Searching crystals that contain aluminium for a wanted minimum direct gap

Which of these 10 crystals that contain aluminium has a minimum direct gap of 2.378 eV, within 0.090 eV? The minimum direct gap is calculated with r2SCAN+rVV10 in VASP 6.6.1, one candidate at a time. Here is the volume per atom for each candidate, taken from earlier calculations.

| candidate | structure | volume per atom (Å³) |
|---|---|---|
| AlSbP2 | Cm | 23.7 |
| Al3B4N7 | Cm | 10.7 |
| CaLaAlO4 | I4mm | 12.0 |
| AlN | P-6m2 | 11.8 |
| LaAlO3 | P3m1 | 13.2 |
| ScAlIn2N4 | Cm | 13.8 |
| YAl4GaN6 | P3m1 | 11.6 |
| AlGa2P3 | P3m1 | 20.2 |
| AlB2PN2 | Cm | 13.3 |
| GaAlAs2 | P-4m2 | 22.7 |

In earlier results for crystals that contain aluminium, the ones with a larger volume per atom have mostly had a smaller minimum direct gap. We use this to pick the next candidate.

1. A first calculation for GaAlAs2 gives a minimum direct gap of 1.551 eV.
2. Since that is too low, we pick AlGa2P3, whose volume per atom is smaller at 20.2 Å³. Its result is 2.382 eV.

The search ends with AlGa2P3, at 2.382 eV, which meets the target of 2.378 eV.